Searching over biaxial strain in the (001) plane for a target density in HfTiN2 (C2)

At which biaxial strain in the (001) plane does the density of HfTiN2 (C2) come to 10.114 g/cm³, within 0.030 g/cm³? I answered this with PET-MAD-S 1.6 calculations in UPET. The available settings are -2.4, -1.2, 0, +1.2 and +2.4 %. No runs are possible between or beyond these values.

I started at 0 %, which gave 9.900 g/cm³. The current value is too low. Stretching a crystal usually lowers its density, so I chose -1.2 % as the next setting. It gave 10.034 g/cm³. Following a straight line through the last two runs leads to about -1.9 %. The nearest available setting, -2.4 %, gave 10.172 g/cm³. This search ended without a match. -2.4 % and -1.2 % are next to each other among the available settings, and their results enclose 10.114 g/cm³, yet both fall outside the tolerance. I record -2.4 % as the closest, with 10.172 g/cm³. Interpolating linearly between them puts the target at about -1.9 %.